The search covers 10 crystals that contain niobium. Target: a band gap of 0.9 eV, within 0.1 eV. Each candidate is calculated in turn, with HSEsol in VASP. The geometries are LDA-relaxed.

The table below gives the known mean atomic mass of each candidate.

```
candidate           mean atomic mass (u)
LiNbO3 (R3c)                          30
LaNbSiGeO8 (I-4m2)                    38
NaNbSeS (P-6m2)                       57
YNbO4 (P-4m2)                         41
LaNbSi2O8 (I-4m2)                     35
NbN (zinc blende)                     53
ScNbO4 (P-4m2)                        34
NbAlO4 (P-4m2)                        31
TaNbO5 (Pm)                           51
LaNbGe2O8 (I-4m2)                     42
```

The choice is guided by earlier results for crystals that contain niobium. There, a higher mean atomic mass usually means a smaller band gap.

The search starts with LaNbSiGeO8. The result is 4.0 eV.

The result is too high. Next is NbN (zinc blende), with a higher mean atomic mass (53 u). It gives 0.0 eV.

A straight line through the last two results puts the target at a mean atomic mass of about 50 u. Of the remaining candidates, TaNbO5 comes nearest, at 51 u. It gives 3.4 eV.

The search ends without a match. Based on the results so far and the rule that guided the search, the wanted crystal should have a mean atomic mass between 51 u and 53 u. No untried candidate falls in that range. The closest result was that of NbN (zinc blende), at 0.0 eV.